# Strain along [001] under uniaxial stress as a control on the density of ThGa4Co (Cmcm)

Calculations with r2SCAN in the unnamed code are used to determine the strain along [001] under uniaxial stress at which ThGa4Co (Cmcm) has a density of 9.09 g/cm³, to within 0.01 g/cm³. No settings other than -4.5, -3, -1.5 and 0 % were considered in the runs.

At 0 %, the initial run returns 8.94 g/cm³.

The current value is too low, and the physics offers a clear guide here: stretching a crystal usually lowers its density. Following this, the search turns to -1.5 %, where the value is 8.99 g/cm³.

Fitting a straight line to the last two results gives an estimate of about -4.5 %. The nearest available choice is -4.5 %, where the calculation returns 9.08 g/cm³.

This meets the target of 9.09 g/cm³ within the tolerance, which concludes the search after three runs.

Taken together, the runs described above are shown in the table that follows, in the order they were completed.

| strain (%) | density (g/cm³) |
|---|---|
| 0 | 8.94 |
| -1.5 | 8.99 |
| -4.5 | 9.08 |